# Setting the minimum optical phonon frequency of GaInN2 (R-3m) through the pressure

The task is to find the pressure at which GaInN2 (R-3m) has a minimum optical phonon frequency of 150.62 cm⁻¹, within 3.00 cm⁻¹. I use optB88-vdW calculations in SIESTA 5.4.2 for it. Keep in mind that the setup allows 0, 4, 8 and 16 GPa and nothing else.

The first run, at 0 GPa, gives 95.16 cm⁻¹.

A value below the target came from the very first run, which used an extreme setting. Only the settings on the opposite side are left, and 4 GPa is tried next, giving 125.06 cm⁻¹.

A straight line through the last two results points to about 7.4 GPa. I run 8 GPa, the closest setting available, and it gives 135.08 cm⁻¹.

From the last two runs, a linear estimate gives about 14.2 GPa. The nearest available setting is 16 GPa, and there I get 148.52 cm⁻¹.

This lies within the tolerance, so I stop the search.